At which biaxial strain in the (001) plane does the density of CoPtB2 (I-4m2) come to 11.997 g/cm³, within 0.002 g/cm³? Calculations with CHGNet 0.3.0 in the chgnet package are used to answer this. Runs are possible at 0, +0.5, +1 and +1.5 % only, so the answer has to be one of these settings.

With the setting at 0 %, the first result is 12.080 g/cm³. With the value too high, the choice of the next setting follows from the fact that stretching a crystal usually lowers its density. It is +1 %, with a result of 12.003 g/cm³.

Since the value moved toward the target without reaching it, the setting is pushed on to +1.5 %. The result is 11.998 g/cm³. With this value inside the tolerance, the search stops after three runs.